The question is at which shear strain between [1-100] and [0001] the mean nearest-neighbour distance of NbN (WC type) equals 2.2216 Å, to within 0.0010 Å. It is answered by rMS-RPBEl calculations carried out in VASP 6.6.1. Runs are available only at the following settings: 0, +0.75, +1.5 and +2.25 %.

The first run is made at 0 % and gives 2.2302 Å. Run 1 was made at an extreme setting, and its result was too high. The search therefore continues on one side only, with +0.75 %. Result: 2.2220 Å. The result agrees with the target of 2.2216 Å within the tolerance. The search is complete after two runs.